Runs with CHGNet 0.3.0 in the chgnet package are used to find the biaxial strain in the (0001) plane at which AlCoAg (P3m1) reaches a density of 7.192 g/cm³. A deviation of up to 0.010 g/cm³ is accepted. Runs are possible only at 0, +0.8, +1.6 and +2.4 %.

The first run, at 0 %, gives 7.369 g/cm³.

The value so far is too high. We know that stretching a crystal usually lowers its density. This points to +1.6 % as the next setting. It gives 7.232 g/cm³.

By a linear estimate, the target lies at about +2.07 %. The next run is at +2.4 %, the nearest available setting. It yields 7.159 g/cm³.

No setting meets the target. The results for the neighbours +1.6 % and +2.4 % bracket 7.192 g/cm³, but both miss the tolerance. The nearest is +2.4 %, at 7.159 g/cm³. Linear interpolation puts the target near +2.04 %.